The aim is to find, among 10 crystals of space group I4mm that contain silicon, one whose density of states near the Fermi level equals 0.257 states/eV per atom within 0.009 states/eV per atom. Candidates are calculated one at a time with WC, using FLEUR MaX-R8.1. The geometries entering these calculations had been relaxed with PBE.

The mean atomic mass, known beforehand for all candidates, is given in the table below.

| candidate | mean atomic mass (u) |
|---|---|
| NiPdRuSi6 | 48.30 |
| CoNiRuSi6 | 43.02 |
| WSiGe | 94.85 |
| SrAuSi3 | 73.77 |
| NiIrRuSi6 | 57.83 |
| SrZnSi3 | 47.45 |
| SrCdSi3 | 56.86 |
| MoSiGe | 65.55 |
| Nb2VSi5Ge | 49.98 |
| SrAgSi3 | 55.95 |

The choice of candidates follows a trend from earlier results for crystals of space group I4mm that contain silicon: a higher mean atomic mass mostly comes with a lower density of states near the Fermi level.

We start with SrZnSi3, which gives 0.316 states/eV per atom. To lower the result, we select NiIrRuSi6, with a higher mean atomic mass of 57.83 u. Its value is 0.413 states/eV per atom. With NiIrRuSi6, the result departs further from the target, contrary to expectation. Factors other than the mean atomic mass therefore matter, and we continue. Being above the target, the result calls for a higher mean atomic mass. The next candidate, WSiGe at 94.85 u, gives 0.180 states/eV per atom. Being below the target, the result calls for a lower mean atomic mass. The next candidate, SrAuSi3 at 73.77 u, gives 0.256 states/eV per atom. This matches the target of 0.257 states/eV per atom, so the search ends with this crystal.